### Screening sheets that contain selenium for a specified minimum direct gap

This section searches 9 sheets that contain selenium for a minimum direct gap of 0.626 eV, with a tolerance of 0.040 eV. We compute the minimum direct gap of one candidate after another with PBE+D4 in CP2K 2026.2.

For each candidate, the mean nearest-neighbour distance is already known from previous calculations. The table collects these values.

\begin{tabular}{lrr}
\hline
candidate & form & mean nearest-neighbour distance (Å) \\
\hline
InSbSe3 & single layer & 2.777 \\
Ga2TeSe & 3 layers & 2.507 \\
Al4TeSe2S & single layer & 2.435 \\
Bi4Te2Se3S & 2 layers & 2.938 \\
Ga4TeSe2S & single layer & 2.453 \\
Bi2Sb2Te2SeS3 & single layer & 2.812 \\
Sb2Te2Se & 2 layers & 2.970 \\
GaSe & 2 layers & 2.463 \\
InBi2SbSe6 & single layer & 2.805 \\
\hline
\end{tabular}

The choice of the next candidate follows a trend seen in earlier results for sheets that contain selenium: a larger mean nearest-neighbour distance mostly comes with a smaller minimum direct gap. For Al4TeSe2S, our first candidate, the calculation yields 1.547 eV. The value lies above the target. We therefore choose Bi4Te2Se3S, with a larger mean nearest-neighbour distance of 2.938 Å, and obtain 0.461 eV. A straight line through the last two results puts the target at a mean nearest-neighbour distance of about 2.862 Å. Among the remaining candidates, Bi2Sb2Te2SeS3 comes nearest (2.812 Å), and it gives 0.685 eV. This search does not reach its target of 0.626 eV. After three runs, the results and the guiding rule confine the mean nearest-neighbour distance of the wanted crystal to values between 2.812 Å and 2.938 Å, a range that no untried candidate occupies. The value nearest to it is 0.685 eV, obtained for Bi2Sb2Te2SeS3.